### Finding a crystal with a chosen elastic constant C11 among crystals of two elements

There are 11 crystals of two elements to choose from. We want one whose elastic constant C11 is 220.7 GPa, within 20.0 GPa, and we calculate one candidate at a time with LDA in SIESTA.

Earlier calculations give the mean nearest-neighbour distance of each candidate. The table below lists these values.

```
candidate             mean nearest-neighbour distance (Å)
CoSn (P6/mmm)                                        2.57
WN (NiAs type)                                       2.17
TiP (rock salt)                                      2.45
ZrS2 (fluorite)                                      2.66
BN (R3m)                                             1.45
SnS (rock salt)                                      2.86
TaFe3 (Cu3Au type)                                   2.54
Mg3Bi (Cu3Au type)                                   3.20
Ga2Pt (antifluorite)                                 2.55
InAs (rock salt)                                     2.82
FeNi3 (Cu3Au type)                                   2.44
```

For crystals of two elements, earlier results suggest a pattern. Where the mean nearest-neighbour distance is larger, the elastic constant C11 is mostly lower. We let this guide the search. The search opens with SnS, whose elastic constant C11 turns out to be 169.7 GPa. We are below the target, so the next crystal should have a smaller mean nearest-neighbour distance. InAs fits, with 2.82 Å, and gives 157.0 GPa. This is a setback. InAs lands further from the target, contrary to the rule of thumb, which shows that the mean nearest-neighbour distance is not the only factor. We keep searching. We are below the target, so the next crystal should have a smaller mean nearest-neighbour distance. ZrS2 fits, with 2.66 Å, and gives 234.2 GPa. That value is near enough to the target, and we stop here with this crystal.